# Search over pressure for a target volume per atom in MoAsBr (R3m)

The search described below seeks the pressure at which MoAsBr (R3m) has a volume per atom of 19.4 Å³, within 0.1 Å³, with every run done with PBE+D3(BJ) in GPAW. Runs are available at 0, 0.5, 1 and 2 GPa and at no other settings, which means the setting in question can only be one of these.

The initial run is made at 0 GPa and gives 19.7 Å³. It is known that pressure lowers the volume per atom. With the current value too high, this pointed the search toward 0.5 GPa, and the run there gave 19.6 Å³. The result moved toward the target without reaching it, so the search goes on to 2 GPa, where the value is 19.1 Å³. From a straight line through the last two runs, the target should be reached at about 1.10 GPa. The next run is therefore made at 1 GPa, the nearest setting available, and gives 19.4 Å³. With 19.4 Å³ at 1 GPa, the target of 19.4 Å³ is met, after four runs in total.